Target volume per atom in crystals that contain tin: candidate search

The question is which of 14 crystals that contain tin reaches a volume per atom of 23.1 Å³ within 0.6 Å³. Calculations with WC in GPAW address one candidate at a time. The table lists the mean atomic mass of each candidate, known beforehand.

```
candidate	structure	mean atomic mass (u)
Si2GeSn	P-4m2	62
Si5SnC6	P31m	28
SnC	zinc blende	65
Sn2SeS	P4/mmm	87
HfSnS4	Imma	71
InCuSn	half-Heusler	99
Ge2Sn2TeSe3	P4/mmm	93
SiGeSn2	P3m1	85
GeSnPb2	P-4m2	151
SiSn6O8	F-43m	58
SiSn	Imm2	73
SnC	wurtzite	65
SnAs	rock salt	97
SnO2	I4_1/amd	50
```

Among crystals that contain tin, a higher mean atomic mass mostly goes with a larger volume per atom, according to earlier results. The search uses this.

SiSn is calculated first: 28.3 Å³. Too high. Next is SnO2, with the lower mean atomic mass of 50 u, giving 13.7 Å³. Below target. HfSnS4, whose mean atomic mass is higher at 71 u, gives 22.9 Å³. This is the crystal that was sought. The search ends.